### Finding a target longitudinal speed of sound among crystals of three elements

The question was which of 11 crystals of three elements comes to a longitudinal speed of sound of 4.36 km/s, within 0.06 km/s. I calculated the longitudinal speed of sound one candidate at a time with Stillinger-Weber in LAMMPS.

From earlier calculations, the mean nearest-neighbour distance of each candidate is already known, as the table below shows.

| candidate | structure | mean nearest-neighbour distance (Å) |
|---|---|---|
| Zn2Hg3Te5 | Imm2 | 2.6985 |
| Hg4Te3Se | Cm | 2.7175 |
| Cd3Se2S | I-4m2 | 2.5789 |
| Hg4SeS3 | P3m1 | 2.5459 |
| ZnCd2S3 | I-4m2 | 2.4417 |
| Cd5HgTe6 | P31m | 2.8017 |
| Cd3Te2S | P3m1 | 2.6594 |
| Zn5Te4S | R3m | 2.5479 |
| Zn2TeSe | I-42d | 2.5160 |
| Zn4Te3Se | I-42m | 2.5385 |
| Cd4TeSe3 | P3m1 | 2.6374 |

The choice was guided by earlier results for crystals of three elements, where those with a larger mean nearest-neighbour distance mostly have a lower longitudinal speed of sound.

The first candidate was Cd5HgTe6, with a longitudinal speed of sound of 3.30 km/s.

That is too low, so next I took a crystal with a smaller mean nearest-neighbour distance: Cd4TeSe3, whose mean nearest-neighbour distance is 2.6374 Å. It gave 3.84 km/s.

From a straight line through the last two results I estimated a mean nearest-neighbour distance of about 2.4792 Å, and Zn2TeSe, at 2.5160 Å, was the closest one still untried. Its result was 4.63 km/s.

The last two results, joined by a straight line, point to a mean nearest-neighbour distance of about 2.5575 Å. Among the remaining crystals Zn5Te4S is closest, with 2.5479 Å, and it gave 4.39 km/s.

That makes this crystal the one being looked for, and the search stops here.